Calculations with PBEsol in VASP 6.6.1 are used to identify, among 12 single layers that contain sulfur, a crystal with a minimum direct gap of 0.945 eV, within 0.070 eV. Candidates are taken one at a time. For each candidate, the mean nearest-neighbour distance has been determined in earlier calculations:

| candidate | mean nearest-neighbour distance (Å) |
|---|---|
| In2Ge2S5 | 2.5933 |
| Pt2SnS6 | 2.3973 |
| GaIn2Sb3S9 | 2.5677 |
| W3MoS8 | 2.3967 |
| TiPtSe2S2 | 2.4375 |
| Sc2Sb2Te3S3 | 2.6434 |
| AlGe2SbS5 | 2.5755 |
| Ga4TeSe2S | 2.4371 |
| Sr3SO6 | 1.8835 |
| Sb2As2Te3S3 | 2.6648 |
| HfSn2S6 | 2.5604 |
| Ge2SeS3 | 2.4230 |

Earlier results for single layers that contain sulfur show that a larger mean nearest-neighbour distance mostly goes with a smaller minimum direct gap. This tendency guided the choice of candidates.

The first candidate is HfSn2S6, with a calculated minimum direct gap of 1.498 eV.

This result is too high, so a crystal with a larger mean nearest-neighbour distance is taken next: Sb2As2Te3S3, with 2.6648 Å. It gives 0.271 eV.

The straight line through the two latest results indicates a mean nearest-neighbour distance of about 2.6075 Å. Among those left, In2Ge2S5, at 2.5933 Å, is nearest. It yields 0.920 eV.

As the result lies within the tolerance, the search ended with this crystal.